We looked for a crystal with a minimum direct gap of 1.6 eV, give or take 0.1 eV, among 11 crystals of space group Cm. Candidates were calculated one by one with PBE+D3 in GPAW 26.7.0. Before these calculations, all structures had been relaxed with PBE+D3(BJ). Here is the mean atomic mass of every candidate, known beforehand:

| candidate | mean atomic mass (u) |
|---|---|
| Ga6Se5S | 70 |
| CdSnO2 | 66 |
| Al2SbBr | 64 |
| MgSn3O4 | 56 |
| SnSeS | 77 |
| BiSbTe2Se | 133 |
| In2SbBr | 108 |
| Al6Se5S | 49 |
| MgSnO2 | 44 |
| Ga2SbBr | 85 |
| Ga3InSe4 | 80 |

Earlier results for crystals of space group Cm show that those with a higher mean atomic mass mostly have a smaller minimum direct gap. This helps decide which candidate to try next.

1. We start with Ga3InSe4, which gives 0.6 eV.
2. Since that is too low, we pick MgSnO2, whose mean atomic mass is lower at 44 u. Its result is 2.4 eV.
3. The result is above the target, so the next candidate should have a higher mean atomic mass. SnSeS, with 77 u, comes out at 0.9 eV.
4. A linear estimate from the last two results points to a mean atomic mass of about 62 u. The closest remaining candidate is Al2SbBr, at 64 u, and it gives 0.5 eV.
5. That went the wrong way: Al2SbBr is further from the target, which shows that the mean atomic mass doesn't decide everything. We carry on. Since that is too low, we pick Al6Se5S, whose mean atomic mass is lower at 49 u. Its result is 1.6 eV.

That fits, so the search stops with this crystal.